Here is our question. At which biaxial strain in the (110) plane does the Fermi velocity of AlRu (CsCl type) reach 5.524 ×10⁵ m/s, within 0.010 ×10⁵ m/s? We answer it with PBEsol calculations in the unnamed plane-wave code. Keep in mind that only a few settings are available. They are -1.5, -0.75, 0, +0.75 and +1.5 %.

We begin at 0 %. The first run gives 5.674 ×10⁵ m/s. This value is too high. One run does not tell us which way to go. So we make a second run at +1.5 %, which gives 5.526 ×10⁵ m/s. This result is within the tolerance. No more runs are needed.